On the biaxial strain in the (001) plane required for a given strain normal to the plane of SrTiO3 (cubic perovskite)

For SrTiO3 (cubic perovskite), the biaxial strain in the (001) plane is sought at which the strain normal to the plane equals -0.58 % within a tolerance of 0.06 %. The calculations are done with PBE in VASP. A run may be performed at each of the settings -1, -0.5, +0.5 and +1 %, but at no other setting.

At +0.5 %, the first calculation yields -0.31 %. It is known that a crystal that is stretched in a plane usually gets thinner across it. As the value so far is too high, the next setting lies on the side this indicates, and the run at +1 % gives -0.60 %. This lies within the tolerance of the target value, and no further runs are needed. Interpolated between the runs, the value -0.58 % itself lies at about +0.966 %.